Finding the pressure that gives Ga3InO6 (Cm) a chosen lattice parameter a

The task: find the pressure at which Ga3InO6 (Cm) has a lattice parameter a of 12.68 Å, give or take 0.02 Å. Calculations with SevenNet-l3i5, run in SevenNet, will answer it. For this question, the allowed settings are 0, 2.5, 5 and 7.5 GPa. A run at any other setting is not possible.

The first calculation, at 0 GPa, gives 12.79 Å.

So far the value is too high. Since pressure usually shortens the lattice parameters, the next setting should lie on the side this points to, so we try 2.5 GPa. It gives 12.68 Å.

This result is close enough to the target of 12.68 Å, and the search stops here after two runs.